## Search of crystals that contain silver for a specified value of density of states near the Fermi level

Calculations with PBE in CP2K are carried out on 12 crystals that contain silver, one at a time, to find one with a density of states near the Fermi level of 0.37 states/eV per atom, within 0.01 states/eV per atom. The crystal structures used in these calculations had previously been relaxed with r2SCAN.

The mean atomic mass is already known for each candidate and is listed in the following table.

| candidate | structure | mean atomic mass (u) |
|---|---|---|
| Zn3Ga2Ag3 | Pmm2 | 82.4 |
| Ag3Se2 | P-42_1m | 96.3 |
| In2Ag2Au | Aea2 | 128.5 |
| AgAuSn3 | C2 | 132.2 |
| HfGa2Ag | P4/mmm | 106.5 |
| Zn3Ag3Pb2 | Pmm2 | 116.8 |
| Zn3Ag3Si2 | Pmm2 | 72.0 |
| TaAgW3 | Cm | 168.1 |
| AgSn3 | Cmmm | 116.0 |
| Ag2AuBi2 | Cmce | 166.1 |
| InCu3AgBi | P-6m2 | 103.7 |
| Zn3Ag3Sn2 | Pmm2 | 94.6 |

The selection of candidates is guided by earlier results for crystals that contain silver, in which a higher mean atomic mass mostly goes with a higher density of states near the Fermi level.

The first calculation is carried out for Zn3Ag3Sn2 and yields a density of states near the Fermi level of 0.29 states/eV per atom. Being below the target, this result points to a crystal with a higher mean atomic mass. HfGa2Ag, whose mean atomic mass is 106.5 u, gives 0.32 states/eV per atom. A linear estimate from the two most recent results puts the target near a mean atomic mass of 126.3 u. The nearest remaining candidate is In2Ag2Au (128.5 u), which yields 0.37 states/eV per atom. The value agrees with the target of 0.37 states/eV per atom within the tolerance, so this crystal is the one being looked for.